# The Debye temperature of crystals of space group Imm2 that contain sulfur and the search for a given value

The question was which of 9 crystals of space group Imm2 that contain sulfur has a Debye temperature of 276 K, within 4 K. The Debye temperature had to be calculated with PBE in VASP 6.6.1 for one candidate at a time. For all candidates the mean atomic mass was already available, as follows:

```
candidate	mean atomic mass (u)
BeCd2Se2S	70.64
Zn5TeSe3S	72.35
MgCd2Te2S	89.40
Zn2CdTeS2	72.48
MgZn2TeS2	57.80
Mg3Se2S	43.82
ZnHg2S3	93.79
ZnHg2TeS2	109.71
Cd2HgS3	86.93
```

For crystals of space group Imm2 that contain sulfur, earlier results indicate that the Debye temperature is mostly lower where the mean atomic mass is higher. The choice of candidates followed this.

For Mg3Se2S, the first candidate, the result was 281 K. To bring the value down, the next crystal needed a higher mean atomic mass. I took MgZn2TeS2, with 57.80 u, and the result was 274 K. The target is met by MgZn2TeS2, at 274 K, after two runs in all.